The task: find the share of Ga replaced by In at which GaP (wurtzite) has a volume per atom of 21.7 Å³, within 0.3 Å³. We calculate with PET-OMAD-S in UPET. Here the calculation accepts only a few settings, namely 0, 33.3, 50, 83.3 and 100 %.

We start with 83.3 % and obtain 24.5 Å³. That is too high, and one run does not show which way to go, so we try 50 %. It gives 22.6 Å³. A linear estimate from the last two runs points to about 34 %. We run at 33.3 %, the closest setting we have, and get 21.7 Å³. We are now within the tolerance, so no further run is needed. The search takes three runs in total.